Which of 8 films with (001) faces has an ionisation energy of 7.351 eV, within 0.080 eV? We calculate the ionisation energy one candidate at a time with LDA in SIESTA. Structures used here come from earlier relaxations with PBE. Known values of the band gap, from earlier calculations, are as follows:

| candidate | crystal structure | film | band gap (eV) |
|---|---|---|---|
| HfO2(001) | P2_1/c | 7.9 Å | 4.10 |
| Ga2Ge2O7(001) | C2/c | 4.6 Å | 2.57 |
| Na2InCuP2(001) | – | 7 Å, Na at the surface | 0.17 |
| SnS2(001) | Fd-3m | 5.3 Å | 0.96 |
| Ag2SO4(001) | Fddd | 9.2 Å | 1.42 |
| ScAlN2(001) | – | 9 Å, Al at the surface | 0.41 |
| NbNO(001) | P2_1/c | 7.7 Å | 1.59 |
| RuP4(001) | P-1 | 11.7 Å | 0.19 |

The choice is guided by earlier results for films with (001) faces: where the band gap is larger, the ionisation energy is mostly higher as well. We begin with Ag2SO4(001), which gives 6.648 eV. The result falls short of the target. We move to a larger band gap and take Ga2Ge2O7(001) (2.57 eV), which yields 7.079 eV. This is too low, so the next candidate has a larger band gap: HfO2(001), with 4.10 eV. It gives 7.401 eV. This crystal falls within the tolerance and is therefore the match. The search took three runs.